## Search among crystals that contain zinc for a given band gap

Which of 14 crystals that contain zinc has a band gap of 0.89 eV, within 0.10 eV? We calculate the band gap for one candidate at a time with LDA in GPAW. Structure relaxation was done with PBEsol prior to the calculations listed here.

Candidates and their known mean atomic mass:

```
candidate      structure  mean atomic mass (u)
Mg5Zn3Cd2Te10         Pm                 90.92
Zn6TeSe3S2            Cm                 68.41
MgZnHg2Se4          Pmm2                100.84
K6ZnS4            P6_3mc                 38.93
ZnPbTe2           I4/mcm                131.94
TiZnCdSnO6            R3                 44.04
Nb2ZnCdSe7            C2                 83.31
MgZnO2                Pc                 30.42
ZnBeS2            P6_3mc                 34.63
MgZnGe2O6             R3                 33.09
MgZnSnO4            Imma                 38.91
MgZn3Cd2O6            R3                 45.10
ZnCuO2              Pmmn                 40.23
ScZn2GaIn2O8          Pm                 43.08
```

In earlier results for crystals that contain zinc, the mean atomic mass and the band gap mostly move in opposite directions. A higher mean atomic mass points to a smaller band gap. This guides the search. The first candidate is ZnPbTe2. Its band gap comes out as 0.00 eV. Too low. We pick a candidate with a lower mean atomic mass, MgZnHg2Se4 (100.84 u). The result is 0.00 eV. The result is below the target. Next is Zn6TeSe3S2, whose mean atomic mass is lower, at 68.41 u. It gives 0.95 eV. This is the one that was looked for. The search stops after three runs.